Finding a crystal with a target surface energy among films with (10-10) faces

Our target is a surface energy of 0.67 J/m², with a tolerance of 0.10 J/m², somewhere among 10 films with (10-10) faces. We calculate the candidates one by one with SevenNet-l3i5+D3(BJ) in SevenNet.

We start from the mean nearest-neighbour distance of the candidates, taken from earlier calculations and collected in the table below.

| candidate | crystal structure | film | mean nearest-neighbour distance (Å) |
|---|---|---|---|
| ZnTe(10-10) | P6_3mc | 5.0 Å | 2.5564 |
| ZnO(10-10) | wurtzite | 11.4 Å | 1.9400 |
| Na2MgPb(10-10) | P6_3/mmc | 17.8 Å | 3.0737 |
| CsCdBr3(10-10) | P6_3/mmc | 6.6 Å | 2.9678 |
| Si5PbC6(10-10) | P31m | 4.8 Å | 1.8347 |
| CdS(10-10) | wurtzite | 10.9 Å | 2.4928 |
| AlP(10-10) | wurtzite | 13.4 Å | 2.3335 |
| AlN(10-10) | wurtzite | 13.5 Å | 1.8529 |
| Al5GaN6(10-10) | P31m | 4.7 Å | 1.8384 |
| GaInS3(10-10) | R32 | 3.7 Å | 2.3753 |

In earlier results for films with (10-10) faces, the surface energy has mostly been lower where the mean nearest-neighbour distance is larger, so the mean nearest-neighbour distance serves as a guide for picking candidates. The first candidate is Al5GaN6(10-10), and its surface energy comes out as 2.74 J/m². That is too high, so the next candidate has a larger mean nearest-neighbour distance: ZnTe(10-10), with 2.5564 Å. It gives 0.60 J/m². That settles it after two runs: this crystal is the one we were looking for.